Which share of As replaced by P yields the wanted lattice parameter b for GaInAs2 (R3m)

At what share of As replaced by P does GaInAs2 (R3m) have a lattice parameter b of 4.1954 Å, within 0.0080 Å? MACE-MPA-0 runs in MACE are used to find out. At 0, 16.7, 66.7, 83.3 and 100 % a run is possible, and at no other setting.

A first calculation at 0 % returns 4.2330 Å.

Already at an end of the range, the first run gave a value that is too high. That leaves settings on one side only. Next is 66.7 %, which gives 4.1172 Å.

Drawing a straight line through the last two results puts the target at about 22 %. The run at 16.7 %, the nearest setting, gives 4.1998 Å.

With 4.1998 Å, the run at 16.7 % meets the target. This took three runs in all.